We seek, among 9 crystals of space group R3m, a crystal with a volume per atom of 30.22 Å³. A deviation of 0.30 Å³ is accepted. Each candidate is calculated separately with RPBE+D3, using GPAW. Below, the candidates appear with their known mean atomic mass.

| candidate | mean atomic mass (u) |
|---|---|
| SnPbAsP | 108.0 |
| Sb2Te2S | 106.2 |
| InTe | 121.2 |
| SnPbBiP | 141.5 |
| Bi2Te2S | 141.0 |
| InSe | 96.9 |
| GaInTeSe | 97.8 |
| SnPbSbP | 119.7 |
| GaTlTeSe | 120.2 |

The choice is guided by a trend. For crystals of space group R3m, those with a higher mean atomic mass mostly show a larger volume per atom. The starting candidate is Bi2Te2S. The value obtained is 32.00 Å³. Too high. We move to a lower mean atomic mass and select InTe, with 121.2 u. There the value is 36.62 Å³. The result for InTe moved away from the target, against the rule of thumb. The mean atomic mass is not all that counts. The search continues. Being above the target, this calls for a candidate with a lower mean atomic mass. InSe, at 96.9 u, gives 30.18 Å³. This crystal meets the requirement, and the search ends.